**Selecting from crystals that contain gold by maximum zone-centre phonon frequency without LO shift**

The search covers 13 crystals that contain gold. Sought: a maximum zone-centre phonon frequency without LO shift of 132.18 cm⁻¹ within 10.00 cm⁻¹, calculated with PET-OMat-S in UPET 0.3.1, one candidate per run. The mean atomic mass is already known for each candidate:

| candidate | mean atomic mass (u) |
|---|---|
| Au3Pd (Cu3Au type) | 174.33 |
| LaYAu2Bi4 (P4mm) | 182.21 |
| Cd3Ag2Au3Pd4 (P-3m1) | 130.80 |
| CoAu3 (Cu3Au type) | 162.46 |
| InCuAu (half-Heusler) | 125.11 |
| ZrMnInAu (P4mm) | 114.49 |
| CuAuPd4Sn2 (Amm2) | 115.45 |
| CoAgAu2 (C2/m) | 140.19 |
| AuRhPb4 (I422) | 188.11 |
| Au4BN2Cl (P4/mmm) | 107.77 |
| InAg2Au (P3m1) | 131.88 |
| Mn2CoAuP2 (Pmn2_1) | 71.29 |
| Ni4CuAuSn2 (R-3m) | 91.59 |

Earlier results for crystals that contain gold show that a higher mean atomic mass mostly goes with a lower maximum zone-centre phonon frequency without LO shift. This guides the choice of the next candidate. For Mn2CoAuP2, calculated first, the result is 413.98 cm⁻¹. Since the value is above the target, Au4BN2Cl follows, with its higher mean atomic mass of 107.77 u. It gives 1412.04 cm⁻¹. Au4BN2Cl does not follow the rule of thumb: its result is further from the target. Other factors besides the mean atomic mass play a part. A higher mean atomic mass should lower the result. Candidate AuRhPb4 (188.11 u) gives 131.31 cm⁻¹. This crystal meets the target within tolerance, found after three runs. End of search.